### BaHfTi2O7 (Imma): pressure needed for a given lattice parameter a

Goal: find the pressure at which the lattice parameter a of BaHfTi2O7 (Imma) reaches 6.824 Å, within 0.009 Å. Calculated with MACE-MPA-0 in MACE 0.3.16. Settings are limited to 0, 4, 8, 12 and 16 GPa. Other values cannot be run.

Run 1, at 0 GPa, gives 6.959 Å.

4 GPa is next, because pressure usually shortens the lattice parameters and the value so far is too high. It gives 6.912 Å.

A line through the last two points hits the target near 11.5 GPa. Closest option is 12 GPa. Got 6.824 Å.

12 GPa works. Value 6.824 Å, on target. Three runs in all.